**Maximum zone-centre phonon frequency without LO shift across crystals of space group R-3m: search for a target value**

Among 10 crystals of space group R-3m, I searched for one whose maximum zone-centre phonon frequency without LO shift is 553.7 cm⁻¹ to within 10.0 cm⁻¹. Each candidate was calculated separately with PBE in the unnamed plane-wave code.

From earlier calculations I already have the mean nearest-neighbour distance for every candidate, as shown in the following table.

| candidate | mean nearest-neighbour distance (Å) |
|---|---|
| MgAl2As2 | 2.58 |
| Y3GaN4 | 2.36 |
| HfGeN2 | 2.29 |
| GaHg2PtPb2 | 2.92 |
| BP | 1.87 |
| AlAuTe2 | 2.89 |
| GaP | 2.31 |
| Al4CuIr | 2.53 |
| AlP | 2.32 |
| Cr7W6 | 2.53 |

Among crystals of space group R-3m, earlier results indicate that a larger mean nearest-neighbour distance usually comes with a lower maximum zone-centre phonon frequency without LO shift. This tells me which candidate to try.

My first calculation was for AlP. It gave 452.2 cm⁻¹.

To bring the value up, I picked HfGeN2, with a smaller mean nearest-neighbour distance (2.29 Å), and got 550.5 cm⁻¹.

This crystal is the one I was looking for.